**Finding the right work function among films with (0001) faces that contain lead**

To find which of 8 films with (0001) faces that contain lead reached a work function of 4.193 eV, within 0.030 eV, candidates were calculated singly with PBEsol in Quantum ESPRESSO 7.5. For each candidate, the mean nearest-neighbour distance was known from previous calculations. These values are collected in the following table.

| candidate | crystal structure | film | mean nearest-neighbour distance (Å) |
|---|---|---|---|
| Pb(0001) | hcp | 14.6 Å | 3.41 |
| BaPb3(0001) | R-3m | 14.3 Å | 3.36 |
| WPb2(0001) | P6_222 | 12.6 Å | 2.86 |
| SnPb(0001) | – | 12 Å, Sn at the surface | 3.32 |
| Ba5Pb9Sb6(0001) | – | 14 Å, Sb at the surface | 3.30 |
| GePb(0001) | – | 12 Å, Ge at the surface | 3.05 |
| CdPb(0001) | – | 12 Å, Cd at the surface | 3.34 |
| Ti3Pb(0001) | P6_3/mmc | 7.1 Å | 2.85 |

Earlier results for films with (0001) faces that contain lead showed that those with a larger mean nearest-neighbour distance mostly had a smaller work function, and this guided the choice.

The search began with BaPb3(0001), which gave 3.225 eV. With the result too low, the next pick was WPb2(0001), whose mean nearest-neighbour distance was smaller at 2.86 Å. It gave 4.205 eV. This crystal met the target, and the search ended there.